Finding the share of As replaced by Sb that gives BaPd2As2 (P4/mmm) the wanted distance to the site's neighbours

The question for BaPd2As2 (P4/mmm) is at which share of As replaced by Sb its distance to the site's neighbours reaches 2.770 Å, within 0.002 Å. I am answering it with r2SCAN calculations in VASP 6.6.1. I have set up calculations at 0, 8.33, 12.5 and 25 % only. Settings between these values are not possible.

At 0 % I get 2.674 Å. First run: extreme setting, value too low. Remaining settings lie on one side. Run at 8.33 % gives 2.766 Å. I kept going in the same direction, to 12.5 %, since the last step was not large enough. This gave 2.770 Å. With that, the target of 2.770 Å is met within the tolerance, after three runs in total.